The search is for a crystal among 12 crystals of three elements whose effective hole mass is 1.5 mₑ within 0.1 mₑ. Calculations with LDA in SIESTA are done for one candidate at a time. Structural relaxation was done separately with r2SCAN, and the relaxed structures were used as input.

For each candidate, band gap is already known from earlier calculations and is listed here:

\begin{tabular}{lrr}
\hline
candidate & structure & band gap (eV) \\
\hline
Ga5InN6 & P3m1 & 0.8 \\
Ga3InN4 & Cm & 1.1 \\
Li2SnO3 & Cmc2\_1 & 2.2 \\
CaZn2O3 & P3m1 & 1.0 \\
Mg3Zn5S8 & Pm & 2.4 \\
Al2In3P5 & R3m & 1.1 \\
TaGaO4 & C2/m & 4.1 \\
K3BiCl6 & Fm-3m & 3.8 \\
Na2SeO4 & Cmcm & 3.3 \\
MgPb3S4 & R-3m & 0.3 \\
Ta2Zn4O9 & P-3c1 & 3.0 \\
Li3SbS4 & I-43m & 1.7 \\
\hline
\end{tabular}

Earlier results for crystals of three elements indicate that those with a larger band gap mostly have a larger effective hole mass, and the choice was guided by this.

Starting with Li3SbS4, a value of 0.7 mₑ is found.

To bring the result up, Mg3Zn5S8 was tried, having a larger band gap of 2.4 eV. It gives 0.5 mₑ.

Contrary to the rule of thumb, Mg3Zn5S8 moved the result away from the target. Band gap alone does not decide the outcome, and the search goes on. To bring the result up, K3BiCl6 was tried, having a larger band gap of 3.8 eV. It gives 1.5 mₑ.

The search therefore stops here, since this is the crystal that was sought.